Searching among crystals that contain bismuth for a prescribed minimum direct gap

Calculations with HSE06@PBE in GPAW are performed on one candidate at a time to find which of 15 crystals that contain bismuth has a minimum direct gap of 4.3 eV, within 0.1 eV. Prior to these calculations, the structures were relaxed with PBE.

The table below lists the known mean atomic mass of each candidate.

```
candidate   structure  mean atomic mass (u)
Ca2Bi2O5       P2_1/c                  64.2
Ba3BiP          P-6m2                 130.4
BiSbS3         Pmc2_1                  85.4
Zr2Rh2BiSb        R3m                 119.8
RbBiO2           R-3m                  81.6
YBi2ClO4       P4/mmm                  75.8
NbBiO4          P-4m2                  61.0
GaBiO3           C2/m                  65.3
NbBiO4           P2/c                  61.0
BiSb3Te5Se         Cm                 129.1
AlGaBi2O6         R-3                  61.1
TlBiS2           R-3m                 119.4
KZr2BiO6         C2/m                  52.7
Na2BiSbO4          C2                  55.1
KZr2BiO6       P4/mmm                  52.7
```

For crystals that contain bismuth, it is known from earlier results that the minimum direct gap is mostly smaller where the mean atomic mass is higher. This relation served as a guide in the search.

The first crystal examined is Zr2Rh2BiSb, and its minimum direct gap is 1.9 eV. This result is too low, so a crystal with a lower mean atomic mass is taken next: NbBiO4 (P-4m2), with a mean atomic mass of 61.0 u. It gives 2.4 eV. The result lies below the target. Accordingly, KZr2BiO6 (C2/m), whose mean atomic mass of 52.7 u is lower, is calculated next and gives 4.3 eV. The target of 4.3 eV is reached by KZr2BiO6 (C2/m), which gives 4.3 eV.